We want to find, among 11 crystals of 5 elements, one with a maximum zone-centre phonon frequency without LO shift of 425.6 cm⁻¹ (within 20.0 cm⁻¹). Each candidate is calculated in turn using PET-OMat-S in UPET. From earlier calculations, the bulk modulus of each candidate is already known:

```
candidate      structure  bulk modulus (GPa)
MnCuAgSnSe4          I-4                49.8
MnAl5Co2CuPt          Pm               134.7
Nb3Ir3Si2GeSn         Pm               170.8
YSc8AlGa2N12        C2/m               189.1
ZnCd3PbTe4Se        C222                34.0
HfTaNbVO8           Cmm2               195.8
Zr2CoNi2RuSi4       C222               171.5
Zn2Cd2TeSeS2        Amm2                49.8
YScGaInN4           P2/m               159.0
Nb3Ru3Si2GeSn         Pm               157.1
In2Au2SbAs2P        Pmm2                48.8
```

To choose the next candidate, it helps that for crystals of 5 elements a higher bulk modulus has mostly gone with a higher maximum zone-centre phonon frequency without LO shift in earlier results. The first candidate, YScGaInN4, gives 606.5 cm⁻¹. Since the result is too high, I moved to a crystal with a lower bulk modulus, namely MnAl5Co2CuPt (134.7 GPa), which gives 379.1 cm⁻¹. From a straight line through the two most recent results, the target should sit at a bulk modulus of about 139.7 GPa. The best match left is Nb3Ru3Si2GeSn at 157.1 GPa, giving 432.8 cm⁻¹. That is within tolerance, so this crystal is the answer to the search.